Screening crystals that contain titanium for a target density of states near the Fermi level

The question is which of 13 crystals that contain titanium has a density of states near the Fermi level of 0.83 states/eV per atom, within 0.03 states/eV per atom. The density of states near the Fermi level is calculated for one candidate at a time with PBE in VASP. Each candidate's mean nearest-neighbour distance, known from earlier calculations, appears in the following table.

```
candidate   structure  mean nearest-neighbour distance (Å)
TiAlRhIr         P4mm                               2.6502
TiVPb2O6       P4/mmm                               2.1248
TiVSi4           F222                               2.5019
TiW2        CdI2 type                               2.7360
Ti3TlC          Pm-3m                               2.3060
SrTiNi2Sb2        R3m                               2.5624
TiWO5            Amm2                               1.8965
TiSiSnC          P3m1                               2.1051
YbLaTi2O6      P4/mmm                               2.1046
Ti4Si3Ge         P2/m                               2.6197
TiTaSi4          Amm2                               2.5196
TiTa3P4         Pm-3m                               2.5238
TiTa3Ru4         Cmmm                               2.6909
```

The choice draws on earlier results for crystals that contain titanium: those with a larger mean nearest-neighbour distance mostly show a higher density of states near the Fermi level.

Starting with TiTa3P4, the calculation gives 0.71 states/eV per atom. Since the result is below the target, the next candidate has a larger mean nearest-neighbour distance. The choice is TiAlRhIr (2.6502 Å), which gives 0.80 states/eV per atom. Its value matches the target of 0.83 states/eV per atom within the tolerance, so the search ends here.